## Adjustment of biaxial strain in the (0001) plane to meet a density specification for Li2NbBiO6 (R3)

To find the biaxial strain in the (0001) plane that brings the density of Li2NbBiO6 (R3) to 5.62 g/cm³ (within 0.02 g/cm³), a series of PBEsol calculations was run in VASP 6.6.1. Runs are available only at 0, +1.2, +2.4 and +3.6 %.

Run 1 was made at 0 % and gave 5.75 g/cm³. The value so far is too high. Since stretching a crystal usually lowers its density, the next run moves to +1.2 %, which gives 5.62 g/cm³. This lies within tolerance of the target of 5.62 g/cm³, and the search ends after two runs.